### Density of KNaI2 (R-3m) tuned by biaxial strain in the (0001) plane

The question was at which biaxial strain in the (0001) plane the density of KNaI2 (R-3m) came to 3.594 g/cm³, within 0.010 g/cm³. This was answered by PBEsol calculations in VASP. Settings available for the runs: -3, -1.5, 0, +1.5 and +3 %. Nothing in between could be run.

First run at 0 %: 3.483 g/cm³. Result too low. Because stretching a crystal usually lowers its density, the search moved to -3 %, which returned 3.594 g/cm³. The result lay within the tolerance, so the search stopped there.